## Tuning the band gap of TiCoSb (half-Heusler) by biaxial strain in the (001) plane

For TiCoSb (half-Heusler), the biaxial strain in the (001) plane is sought at which the band gap equals 0.97 eV within a tolerance of 0.01 eV. The calculations use LDA in SIESTA. At settings other than 0, +0.8, +1.6 and +2.4 %, no runs could be done.

The calculation at 0 % serves as a starting point and gives 1.15 eV. The value from the first run is too high, and that run used the extreme setting. Accordingly, the search continues on the one remaining side with +0.8 %, which gives 1.09 eV. A straight line fitted through the two latest points meets the target near +2.40 %. The closest setting available, +2.4 %, yields 0.97 eV. The result therefore agrees with the target of 0.97 eV within the tolerance, and no further run is needed.